**Target transverse strain for PtSn2Se6 (P-3m1): a scan over strain along [11-20] under uniaxial stress**

We seek the strain along [11-20] under uniaxial stress for which the transverse strain of PtSn2Se6 (P-3m1) equals 0.95 % within 0.10 %. The calculations are done with LDA using SIESTA 5.4.2. The set of possible settings was limited to -2.4, -1.2, +1.2 and +2.4 %.

The first run, at +1.2 %, gives -0.53 %. The value obtained so far is too low. Since a crystal that is stretched in one direction usually shrinks across it, the search moves to -2.4 %. This run gives 0.96 %. The result falls within the tolerance. In total, the search took two runs.